The question was which of these 13 crystals that contain indium reaches a density of 6.342 g/cm³, give or take 0.200 g/cm³. I worked through them one by one with HSE06 in the unnamed code. I already had the mean atomic mass for all of them:

| candidate | structure | mean atomic mass (u) |
|---|---|---|
| In4Cu4TeSe3S4 | P1 | 75.39 |
| In2Rh | P4/mmm | 110.85 |
| InIrO4 | I4_1md | 61.84 |
| Al2In3P5 | R3m | 55.33 |
| InCd2N | R-3m | 88.41 |
| InAg2BS4 | I-4 | 58.70 |
| Ti2In | P6_3/mmc | 70.18 |
| In2Pt | I4/mcm | 141.57 |
| InCu4Sn2Sb | I4/mmm | 91.02 |
| Al2In3N5 | R3m | 46.85 |
| In2Co | Fddd | 96.19 |
| In2Au2PdSb | R3m | 141.96 |
| GaIn3P4 | Pm-3m | 67.26 |

The choice was guided by earlier results on crystals that contain indium: those with a higher mean atomic mass mostly also have a higher density. The first crystal I calculated was In2Rh, which gave 8.758 g/cm³. Too high. Next I took Ti2In, whose mean atomic mass is lower (70.18 u), and got 6.383 g/cm³. So this one fits, and I did not need to look further.